Our question concerns Li6BrF5 (P2/m): for which pressure is its minimum direct gap equal to 3.252 eV, within a tolerance of 0.030 eV? We answer it by calculation, using GPAW 26.7.0 with LDA. Before these calculations were made, the structures were relaxed with PBE. It should be kept in mind that runs are possible at 0, 2, 4 and 6 GPa and at no other settings.

To begin with, we try 0 GPa, and the result is 2.811 eV. With the first run at an end of the range and its result too low, the remaining candidates lie on one side. 2 GPa is run next and gives 3.048 eV. Assuming a straight line through the two most recent points, we expect the target at about 3.7 GPa. The run at 4 GPa, the nearest available setting, gives 3.248 eV. Since this value is close enough to the target of 3.252 eV, the search is complete. It took three runs.